Finding the share of Ge replaced by Hf that gives Ge3N4 (Fd-3m) a chosen density

Goal: a density of 9.700 g/cm³ for Ge3N4 (Fd-3m), within 0.100 g/cm³, by choosing the share of Ge replaced by Hf. Method: PET-OMat-S+D3(BJ), run in UPET 0.3.1. Runs are available only at 0, 33.3, 66.7, 83.3 and 100 %.

The search starts at 100 %, which gives 10.745 g/cm³. The first run used an extreme setting. Its value is too high. Only settings on one side remain. The next run uses 66.7 %. It gives 9.406 g/cm³. The target lies between the results at 66.7 % and 100 %. So the next run is at 83.3 %, between the two. It gives 10.085 g/cm³. Consider the neighbours 66.7 % and 83.3 %. One result lies below 9.700 g/cm³, the other above. Both lie outside the tolerance. The closer of the two is 66.7 %, at 9.406 g/cm³. Drawing a straight line between them gives about 74 % for the target.